Minimum optical phonon frequency of crystals of space group P3m1 and selection of a candidate

Among 10 crystals of space group P3m1, a crystal with a minimum optical phonon frequency of 36.29 cm⁻¹ ± 3.00 cm⁻¹ is sought. Candidates are calculated one after another using UPET at the PET-OMat-S level. The table below lists the bulk modulus of the candidates, as determined in earlier calculations.

| candidate | bulk modulus (GPa) |
|---|---|
| MnCo6Ni5 | 161.08 |
| Ge2Sn3Pb | 36.24 |
| Li18Si3Sn5 | 32.30 |
| Mg6TeS5 | 49.60 |
| ZrHfNbN3 | 254.88 |
| Co2Ni6Si3Ge | 201.73 |
| Co10NiAg | 171.58 |
| ZrNb4AlN6 | 263.38 |
| Mn3Au2PtSb3 | 87.62 |
| Al2B2PN3 | 189.85 |

For crystals of space group P3m1, earlier results indicate that the minimum optical phonon frequency is mostly higher where the bulk modulus is higher. The candidates are chosen on this basis.

A first calculation for Li18Si3Sn5 gave a minimum optical phonon frequency of 27.79 cm⁻¹. Being below the target, the result points to a higher bulk modulus. For Mg6TeS5 (bulk modulus 49.60 GPa), the calculation gave 32.99 cm⁻¹. To bring the value up, the next pick had a higher bulk modulus. It was MnCo6Ni5, whose bulk modulus was 161.08 GPa, and the result was 37.87 cm⁻¹. The value falls within the tolerance, so the search was stopped at this crystal.